Runs with WC in SIESTA determine at which pressure the density of CdF2 (fluorite) comes to 6.49 g/cm³, within 0.03 g/cm³. The available settings are limited to 0, 2.5, 5 and 10 GPa.

Starting at 10 GPa, the result is 6.85 g/cm³.
The value so far is too high. Since pressure raises the density, the next setting is 5 GPa, which gives 6.60 g/cm³.
A straight line through the last two runs reaches the target at about 2.8 GPa. The nearest available setting, 2.5 GPa, gives 6.50 g/cm³.
The run at 2.5 GPa gives 6.50 g/cm³ and meets the target of 6.49 g/cm³, after three runs.